To establish the pressure that gives NiPtSi (half-Heusler) a Fermi velocity of 6.868 ×10⁵ m/s (tolerance 0.030 ×10⁵ m/s), a series of AM05 calculations was performed with SIESTA. Runs are available at 0, 5, 10, 15 and 20 GPa and at no other settings.

The search started at 0 GPa, where the value obtained was 6.709 ×10⁵ m/s. An extreme setting was used for the first run, and its value fell short of the target. The remaining candidates therefore all lay to one side of it. Moving to 5 GPa gave 6.886 ×10⁵ m/s.

With this value inside the tolerance, the search was concluded. By interpolation, the precise value of 6.868 ×10⁵ m/s corresponds to about 4.49 GPa.